# LaPd3 (Cu3Au type) and the biaxial strain in the (001) plane needed for a target minimum optical phonon frequency

We look for the biaxial strain in the (001) plane that brings the minimum optical phonon frequency of LaPd3 (Cu3Au type) to 93.9 cm⁻¹, within 0.4 cm⁻¹, using PBEsol calculations in the unnamed plane-wave code. Each candidate setting must come from this list: -3.6, -2.4, -1.2 and 0 %.

The first run, at 0 %, gives 102.7 cm⁻¹.

The search starts at an extreme setting, and the value there is too high. That leaves only one direction to go. Setting -1.2 % comes next and yields 100.0 cm⁻¹.

A linear estimate places the target around -3.9 %. We take the nearest setting, -3.6 %, and obtain 93.8 cm⁻¹.

This result lies close enough to the target of 93.9 cm⁻¹, and the search ends after three runs.